At which pressure does the lattice parameter c of CuIrAs2I2 (P2_1/c) reach 6.26 Å, within 0.01 Å? This was determined by PBE+D3(BJ) calculations in GPAW. Calculations are available only at 0, 2, 4 and 8 GPa.

The search begins at 0 GPa, where the result is 6.36 Å. The result up to this point is too high. Given that pressure usually shortens the lattice parameters, the setting 4 GPa is taken next, and it gives 6.29 Å.

Moving in the same direction, the search continues at 8 GPa, as the previous step fell short. The result is 6.24 Å. Neither 4 GPa nor 8 GPa, the two neighbouring settings whose results enclose 6.26 Å, comes within the tolerance. The nearer result belongs to 8 GPa and amounts to 6.24 Å. A linear estimate between the two points gives about 6.4 GPa for the target.